To find the biaxial strain in the (0001) plane at which Sb (R-3m) attains a strain normal to the plane of -2.299 %, within 0.200 %, we performed a series of PBE+D3 calculations with CP2K. Since runs are possible only at -2.4, -1.2, +1.2 and +2.4 %, the answer is restricted to these values.

Starting at +1.2 %, we obtain -1.145 %. It is known that a crystal that is stretched in a plane usually gets thinner across it. As the current result was too high, this pointed to +2.4 % as the next setting, and the run there gave -2.286 %. This value lies within the tolerance, so the search was complete after two runs.